This section looks for a crystal among 13 crystals of three elements whose density is 8.211 g/cm³, within 0.200 g/cm³. Candidates are calculated one after another with LDA in VASP. Below, each candidate is shown with its mean atomic mass, which is available in advance.

| candidate | mean atomic mass (u) |
|---|---|
| LiTlS2 (P-4m2) | 68.9 |
| CaZn2Sb2 (P-3m1) | 82.9 |
| KZrO3 (cubic perovskite) | 35.7 |
| Rb2NbF6 (Fm-3m) | 42.0 |
| NaTeO3 (cubic perovskite) | 39.7 |
| BaTiO3 (R3m) | 46.6 |
| La3AlBi (Pm-3m) | 130.5 |
| Hg3Se2S (P3m1) | 132.0 |
| LaAgS2 (R-3m) | 77.7 |
| ZnPb2N2 (P-3m1) | 101.6 |
| CdGeAs2 (I-42d) | 83.7 |
| LiHF2 (C2/m) | 11.5 |
| AlClO (Pmmn) | 26.1 |

Earlier results for crystals of three elements show that those with a higher mean atomic mass mostly have a higher density. This guides the choice of candidates. The first candidate is KZrO3, and its density comes out as 4.191 g/cm³. That is too low, so a crystal with a higher mean atomic mass comes next: La3AlBi, with 130.5 u. It gives 5.168 g/cm³. With the result too low, Hg3Se2S follows, having a higher mean atomic mass of 132.0 u. It gives 8.125 g/cm³. This crystal is the one that was looked for, found after three runs.